# Crystals that contain iridium: picking a crystal with the desired formation energy

The task is to find, among 8 crystals that contain iridium, one whose formation energy is −0.120 eV/atom within 0.030 eV/atom. The formation energy comes from LDA calculations in Quantum ESPRESSO, run for one candidate at a time. The table lists the mean nearest-neighbour distance for each candidate, as obtained in earlier calculations.

```
candidate          mean nearest-neighbour distance (Å)
AgAu3PtIr (P4mm)                                2.7367
Mn3Cr3Ir2 (P-6m2)                               2.4582
TiAgIrRu (P3m1)                                 2.6594
NbCu2Ir (P4/mmm)                                2.6077
Al3Co2Ir (P-3m1)                                2.4390
Mn3AuIrMo3 (Pm)                                 2.5083
IrSbS (Pmn2_1)                                  2.4319
TaAlCoIr (P4mm)                                 2.5196
```

Among crystals that contain iridium, a larger mean nearest-neighbour distance has mostly gone with a higher formation energy in earlier results, so the next candidate is chosen accordingly. The first candidate is Mn3AuIrMo3, with a formation energy of 0.033 eV/atom. That is too high, so the next pick has a smaller mean nearest-neighbour distance: Al3Co2Ir, with 2.4390 Å. It gives −0.741 eV/atom. To bring the value up, the next candidate has a larger mean nearest-neighbour distance: Mn3Cr3Ir2 (2.4582 Å). The result is −0.089 eV/atom. No hit this time. The computed values point to a mean nearest-neighbour distance between 2.4390 Å and 2.4582 Å for the crystal we are after, and no remaining candidate sits in that range. Mn3Cr3Ir2 came closest with −0.089 eV/atom.